## Searching crystals of space group P-4m2 for a target mean nearest-neighbour distance

The aim is to find, among 13 crystals of space group P-4m2, a crystal whose mean nearest-neighbour distance is 2.51 Å within 0.03 Å. We use PET-MAD-S 1.6 in UPET 0.3.1 and calculate one candidate at a time.

The known mean atomic mass of each candidate is given in the following table.

| candidate | mean atomic mass (u) |
|---|---|
| ZrGe3O8 | 36.4 |
| NbW7 | 172.5 |
| B2AsN | 27.6 |
| Li2Zn2SbP | 49.6 |
| MgCu2Se2 | 61.9 |
| ZnCdSe2 | 83.9 |
| RbGaCuAs2 | 73.7 |
| Zn6Te5S | 88.5 |
| Ga3InP4 | 56.0 |
| Al4As3P | 45.5 |
| Zn2SeO | 56.4 |
| Ga6AsP5 | 54.0 |
| ScGaN2 | 35.7 |

The choice is guided by a trend seen in earlier results for crystals of space group P-4m2: a higher mean atomic mass mostly means a larger mean nearest-neighbour distance.

The search begins with Zn6Te5S. Its calculated mean nearest-neighbour distance is 2.58 Å.

We need a lower value, so we choose ZnCdSe2 with its lower mean atomic mass of 83.9 u. It gives 2.52 Å.

So this is the crystal that matches the target of 2.51 Å, and the search ends.